## Finding the biaxial strain in the (0001) plane at which PtS2 (CdI2 type) reaches the wanted density

At what biaxial strain in the (0001) plane does PtS2 (CdI2 type) reach a density of 8.671 g/cm³, to within 0.005 g/cm³? I run LDA calculations in SIESTA to answer that. The available runs cover -1, 0, +1 and +2 %, with nothing in between.

My first run is at +1 %. It gives 8.723 g/cm³.

So far the value comes out too high. I choose +2 % next because stretching a crystal usually lowers its density, and it gives 8.674 g/cm³. That result is close enough to 8.671 g/cm³, and the search ends after two runs.